### Screening crystals of space group Amm2 that contain nitrogen for a specified mean nearest-neighbour distance

For 10 crystals of space group Amm2 that contain nitrogen, the aim was to find one with a mean nearest-neighbour distance of 1.4947 Å, within 0.0200 Å. The mean nearest-neighbour distance was obtained one candidate at a time, with rev-vdW-DF2 in VASP. The candidates are listed below together with their mean atomic mass, known from before.

```
candidate  mean atomic mass (u)
GaBAsN                     42.4
AlGa3B2N6                  28.5
Al2B4PN5                   16.5
MoSiBr4N2                  59.0
ScB7N8                     14.5
B2PN                       16.7
Al2B4SbN5                  24.1
AlB2As3N6                  29.8
HgSbI2N                   118.0
Al2B4AsN5                  20.2
```

Among crystals of space group Amm2 that contain nitrogen, earlier results indicate that the mean nearest-neighbour distance is mostly larger where the mean atomic mass is higher. This served as a guide in the search. The search was started with Al2B4SbN5, which gave 1.6027 Å. To bring the result down, ScB7N8 was taken next, as its mean atomic mass of 14.5 u is lower. It gave 1.4819 Å. This lies within the tolerance, and the search was stopped after two runs, with this crystal as the result.